Calculations with rVV10, run in the unnamed plane-wave code, can tell us at which pressure the volume per atom of H12C20S (P-1) comes to 10.1 Å³, within a tolerance of 0.1 Å³. Only the following settings can be computed: 0, 1, 2 and 3 GPa.

The first run, at 3 GPa, gives 8.8 Å³. The value so far is too low. Since pressure lowers the volume per atom, the next setting to try is 1 GPa, on the side this points to. It gives 9.5 Å³. A linear estimate from the last two runs puts the target near -0.7 GPa. The nearest setting we can use is 0 GPa, and it yields 10.1 Å³. This result is within the tolerance, which brings the search to an end.